**Finding the biaxial strain in the (001) plane at which SiSn (Pmma) reaches the wanted band gap**

Using HSE06 in VASP 6.6.1, we search for the biaxial strain in the (001) plane at which the band gap of SiSn (Pmma) equals 0.22 eV within 0.01 eV. At present, runs can be done only at 0, +1.2, +2.4 and +3.6 %.

The first run, at 0 %, gives 0.27 eV.

Result of the first run: too high, at the end of the range of settings. The search therefore continues on the one remaining side, with +1.2 %, which gives 0.25 eV.

The last step went the right way but not far enough, so the next run is at +2.4 %, further on. It gives 0.22 eV.

The result meets the target of 0.22 eV within tolerance, and the search is complete.